This search looks for the shear strain between [001] and [010] that brings the minimum optical phonon frequency of GeO2 (Pbcn) to 190 cm⁻¹, within 1 cm⁻¹, using HSE06 in the unnamed code. Runs are possible only at 0, +1.8, +3.6 and +5.4 %.

A first calculation at 0 % yields 200 cm⁻¹. Result too high at the extreme setting used first. Only one side is left to try, starting with +3.6 %: 190 cm⁻¹. Close enough to 190 cm⁻¹, and the search stops here.